Calculations with optB88-vdW in VASP 6.6.1 are used to find at which pressure the change in volume per atom of Se2C (rutile) comes to -28.50 %, within 0.70 %. The choice of setting is limited to 1.5, 3, 4.5 and 6 GPa.

The first run, at 4.5 GPa, gives -24.67 %. The value is too high, and the direction is not yet known. A run at 1.5 GPa gives -13.50 %.

A straight line through the last two runs reaches the target at about 5.5 GPa. The nearest available setting is 6 GPa. It gives -28.03 %. The value -28.03 % at 6 GPa meets the target of -28.50 %. This took three runs.